Using the unnamed code with HSEsol, several runs were made to find the pressure at which Mg2ZnC3N6 (C2/m) has a lattice parameter b of 9.509 Å, allowing a difference of 0.020 Å. Calculations can only be carried out at the following settings: 0, 4, 8 and 16 GPa.

At 0 GPa, the first calculation gives 9.700 Å. Because pressure usually shortens the lattice parameters, and the value at this point is too high, it makes sense to move to 4 GPa. This run gave 9.546 Å. The last step went the right way but not far enough, so the next run goes further, to 16 GPa. This gives 9.246 Å. The results at 4 GPa and 16 GPa are on either side of the target. The next run is therefore at 8 GPa, between them, and gives 9.448 Å. No setting gives a result within the tolerance. The settings 4 GPa and 8 GPa are next to each other, and the target of 9.509 Å falls between their results. Of the two, 4 GPa comes closest with 9.546 Å, and a linear interpolation places the target at roughly 5.5 GPa.